### Finding the pressure that gives AlB5P6 (P-62m) a set mean nearest-neighbour distance

The question is which pressure brings the mean nearest-neighbour distance of AlB5P6 (P-62m) to 1.8768 Å, within 0.0009 Å. Each run uses PBE+D3(BJ) in GPAW. Available settings for runs: 0, 2, 4 and 6 GPa, and none in between.

The first run, at 4 GPa, gives 1.8818 Å.

It is known that pressure usually brings the atoms closer together. With the current value too high, the next setting is 6 GPa, giving 1.8764 Å.

The result lies within tolerance, and the search is complete after two runs.

Interpolating between runs puts exactly 1.8768 Å at about 5.85 GPa.